This record asks which of 12 crystals that contain bismuth has a band gap of 1.09 eV, to within 0.07 eV. The band gap is calculated for one candidate at a time with HSE06@PBE in GPAW 26.7.0. All structures were relaxed with r2SCAN+rVV10 in an earlier step, and were not relaxed again for these calculations. The table below gives the known mean atomic mass for every candidate.

| candidate | structure | mean atomic mass (u) |
|---|---|---|
| GeSnBi4Te8 | C2/m | 146.29 |
| GeBiSbTe4 | C2/m | 130.54 |
| Ge2Bi2Se5 | P-3m1 | 106.45 |
| GeBi3SbSe7 | P3m1 | 114.51 |
| TaSn2BiO6 | Pmm2 | 72.33 |
| Pb4Bi4Te5Se5 | Pm | 149.87 |
| Ge2BiSb3Te8 | Pm | 124.31 |
| GeBi3SbS7 | P3m1 | 87.15 |
| NbSn2BiO6 | R3 | 63.53 |
| NbPb2BiO6 | Pmm2 | 81.23 |
| SnBiSbTe4 | C2/m | 137.12 |
| Ge2Bi2Te5 | P-3m1 | 133.47 |

For crystals that contain bismuth, earlier results link a higher mean atomic mass to a smaller band gap in most cases, so candidates were chosen with this in mind.

Starting with NbSn2BiO6, the calculated band gap is 2.80 eV. The value is above the target, so Ge2BiSb3Te8 is chosen for its higher mean atomic mass of 124.31 u. Its result is 0.45 eV. On a linear estimate the target corresponds to a mean atomic mass of about 107.76 u. Among those left, Ge2Bi2Se5 lies closest with 106.45 u. Its result is 0.77 eV. Draw a straight line through the last two results. It reaches the target near a mean atomic mass of 88.59 u. The closest remaining candidate is GeBi3SbS7 (87.15 u), and it gives 1.12 eV. GeBi3SbS7 meets the target with 1.12 eV, after four runs.